# Finding the share of Si replaced by Ge at which W2MoSi6 (C222) has the desired volume per atom

The aim is to find the share of Si replaced by Ge at which the volume per atom of W2MoSi6 (C222) comes to 14.5 Å³, within 0.1 Å³. Calculations with PBE in CP2K are used for this. Only the settings 0, 33.3, 50, 83.3 and 100 % are available for runs.

The search begins at 100 %, with a result of 15.6 Å³. The first value, obtained at the extreme setting, exceeds the target. Only one side is left open, and the next run, with 83.3 %, gives 15.3 Å³.

Drawing a straight line through the last two results places the target at about 39 %. The run is made at 33.3 %, the nearest setting, and gives 14.2 Å³. A linear estimate through the two latest runs gives about 47 %. The run at the nearest setting, 50 %, yields 14.5 Å³. This value meets the tolerance, and no further runs are needed.

A summary of the runs, in the sequence in which they were made, is given below.

```
share replaced (%),volume per atom (Å³)
100,15.6
83.3,15.3
33.3,14.2
50,14.5
```